## Formation energy across crystals of space group P-3m1: looking for a match to the target

The goal here is to find, among 12 crystals of space group P-3m1, one with a formation energy of −1.5533 eV/atom, within 0.0500 eV/atom. Candidates were calculated one after another with PBE in VASP.

The table lists the mean nearest-neighbour distance of the candidates, as obtained in earlier calculations.

```
candidate   mean nearest-neighbour distance (Å)
Rb2PtF6                                  2.2162
Al3Pt2                                   2.5282
Cu2SiSnO4                                1.9456
SrCaCu2Sb2                               2.8539
CaMg2As2                                 2.7482
EuMg2Sb2                                 2.9665
LiIn2Cu3                                 2.5475
HfCdCu2O4                                1.9117
ScNb2AsS4                                2.4982
CdPb2Te3                                 3.1775
Hf3CN2                                   2.2690
Nb2VCN2                                  2.1513
```

Within crystals of space group P-3m1, the mean nearest-neighbour distance and the formation energy have mostly risen together in earlier results: a larger mean nearest-neighbour distance, a higher formation energy. That helps decide where to look. The search begins with SrCaCu2Sb2, which gives −0.6950 eV/atom. Too high, so we looked for a smaller mean nearest-neighbour distance. The choice is Hf3CN2, whose mean nearest-neighbour distance is 2.2690 Å, and the result is −1.5519 eV/atom. So this is the crystal we were after, and no further candidates need checking.